### Searching crystals of two elements for a desired effective hole mass

Using mBJ in VASP, we went through 9 crystals of two elements one candidate at a time, looking for one with an effective hole mass of 0.46 mₑ, within 0.07 mₑ. Before the calculations reported here, each structure was relaxed with HSE06. Earlier calculations give the minimum direct gap for every candidate, as summarised in the following table.

```json
[
  {"candidate": "CdSe (wurtzite)", "minimum direct gap (eV)": 1.96},
  {"candidate": "GeS2 (P4_12_12)", "minimum direct gap (eV)": 3.15},
  {"candidate": "Ta2O5 (C2/m)", "minimum direct gap (eV)": 4.72},
  {"candidate": "HfO2 (Pca2_1)", "minimum direct gap (eV)": 6.23},
  {"candidate": "CdS (P3m1)", "minimum direct gap (eV)": 2.61},
  {"candidate": "BeTe (zinc blende)", "minimum direct gap (eV)": 4.18},
  {"candidate": "SiC (zinc blende)", "minimum direct gap (eV)": 5.54},
  {"candidate": "ZrO2 (Pca2_1)", "minimum direct gap (eV)": 4.98},
  {"candidate": "Al4C3 (R-3m)", "minimum direct gap (eV)": 2.73}
]
```

Earlier results for crystals of two elements show that those with a larger minimum direct gap mostly have a larger effective hole mass, and we use this to guide the choice among them. First in line is Al4C3. Its effective hole mass is 0.78 mₑ. This is too high, so we turn to a crystal with a smaller minimum direct gap: CdSe, whose minimum direct gap is 1.96 eV. It gives 0.42 mₑ. That result lies within the tolerance, which makes this crystal the one sought. The search took two runs in total.